### Selecting a crystal from the crystals of space group Pm by its band gap

The aim was to identify, among 11 crystals of space group Pm, a crystal whose band gap is 1.133 eV to within 0.100 eV, with each candidate calculated in turn by PBEsol in ABINIT 10.8.3. The formation energy of each candidate is known from earlier calculations and is listed in the following table.

```
candidate	formation energy (eV/atom)
HfTiGe2O8	-2.4273
Al3Ga3Sb2As2P2	-0.2941
Al2In2PN3	-0.3523
Al2GaBP2N2	-0.5844
MgZn8CdSe10	-0.6954
ZrHfGeSnO8	-2.5792
Zr3Si5Ge4C4	-0.0628
Cs4Hg2TeS3	-0.8432
Pt4RuMoSi6	-0.6865
AlGaIn6P8	-0.2545
Al5Ga3N8	-1.1777
```

In earlier results for crystals of space group Pm, crystals with a higher formation energy mostly had a smaller band gap, which guides the selection here.

Calculated first, Al2In2PN3 has a band gap of 0.000 eV. Since the result falls short of the target, we moved to a lower formation energy and calculated Al5Ga3N8 (-1.1777 eV/atom), obtaining 3.200 eV. On a linear estimate, the target should be met at a formation energy near -0.6445 eV/atom. Pt4RuMoSi6, with a formation energy of -0.6865 eV/atom, is the nearest of the remaining crystals and gives 0.000 eV. On a linear estimate from the two most recent results, the target corresponds to a formation energy near -0.8604 eV/atom. The closest remaining candidate is Cs4Hg2TeS3, at -0.8432 eV/atom. Its result is 1.730 eV. A linear estimate from the last two results places the target near a formation energy of -0.7891 eV/atom. The closest remaining candidate is MgZn8CdSe10, with -0.6954 eV/atom. It gives 1.144 eV. With this result, the search has found the crystal it was looking for, after five runs.